Selection from films that contain sulfur by electron affinity

The electron affinity is to be calculated, candidate by candidate, for 14 films that contain sulfur until one matches 1.55 eV within 0.10 eV. All runs use PBE in VASP 6.6.1. Earlier calculations give the band gap of each candidate:

```
candidate	crystal structure	film	band gap (eV)
ZrTiS4(010)	P2_1/m	7.5 Å	1.1
Li2S(111)	antifluorite	9.9 Å	3.6
Ge4SnTe4S(11-20)	R3m	8.4 Å	0.8
Pb3Te2S(10-10)	P-3m1	7.8 Å	0.6
Mg3Se2S(11-20)	P3m1	8.3 Å	2.8
Na2S(010)	Pnma	4.3 Å	1.6
Pb3Se2S(001)	Immm	19.6 Å	0.3
Zn5Se3S2(100)	I-4m2	4.0 Å	2.4
Cs2TeC2SN2(100)	–	8 Å, Te at the surface	3.5
NaBiSeS(100)	Pmn2_1	8.4 Å	0.6
CdZnS2(11-20)	P3m1	8.0 Å	2.1
Pb5SeS4(010)	C2/m	6.4 Å	0.2
LaSO(110)	Cmce	10.9 Å	1.8
HfSnS4(110)	I4_1/a	8.8 Å	1.0
```

Guided by earlier results for films that contain sulfur, in which the electron affinity is mostly smaller where the band gap is larger, the search proceeds accordingly.

Starting with Li2S(111), we obtain an electron affinity of 1.11 eV. Since the value lies below the target, we choose Cs2TeC2SN2(100), a crystal with a smaller band gap (3.5 eV). It returns 1.61 eV. No further candidates need to be examined, since this crystal meets the tolerance.